### Adjusting the strain along [0001] under uniaxial stress to reach a wanted minimum direct gap in InAlN2 (P3m1)

Problem: at which strain along [0001] under uniaxial stress does the minimum direct gap of InAlN2 (P3m1) reach 2.63 eV, within 0.01 eV? We answer this with calculations using PBE0 in PySCF. Before these calculations, all structures had been relaxed with PBEsol. Runs are possible only at the settings 0, +0.5, +1 and +1.5 %.

At 0 %, the calculation gives 2.77 eV. The first setting lies at the end of the range. Its value is too high. So the search continues on the one side that is left, with +1 %. This gives 2.68 eV. The linear estimate is +1.56 %. Of the available settings, +1.5 % is nearest. It yields 2.63 eV. This is within the tolerance. The search ends here.